Biaxial strain in the (001) plane needed for a given volume per atom in BN (zinc blende)

At what biaxial strain in the (001) plane does the volume per atom of BN (zinc blende) come to 5.83 Å³, within a tolerance of 0.02 Å³? Calculations with RPBE in SIESTA 5.4.2 are used to find out. For this question the available runs cover -2, -1, 0, +1 and +2 % only.

The search begins at +2 %, where the result is 6.21 Å³. The value so far is too high, and since stretching a crystal usually gives it more volume, the next setting to try is +1 %, which gives 6.12 Å³.

A linear estimate from the last two results puts the target near -2.2 %, so the next run is at -2 %, the closest setting available, and gives 5.83 Å³. The result lies within the allowed deviation from the target, so the search ends after three runs.